### Finding the share of Ga replaced by Al at which GaInP2 (P3m1) has the desired band gap

At what share of Ga replaced by Al does the band gap of GaInP2 (P3m1) reach 1.465 eV, within 0.050 eV? This is determined by calculations with PBEsol in GPAW. Calculations are possible at 0, 25, 50, 75 and 100 % and at no other settings.

At 75 %, the first calculation yields 1.306 eV. Too low. With one run only, the direction is unclear, and a second run at 50 % is made. It yields 1.237 eV.

The change moved away from the target. A run on the other side, at 100 %, gives 1.555 eV. Since 75 % and 100 % are neighbours among the available settings and bracket the target of 1.465 eV without either meeting the tolerance, no suitable setting exists. The better of the pair is 100 %, which gives 1.555 eV. A linear fit between the two results puts the crossing at about 91 %.

The runs described above are tabulated here in chronological order.

```
share replaced (%),band gap (eV)
75,1.306
50,1.237
100,1.555
```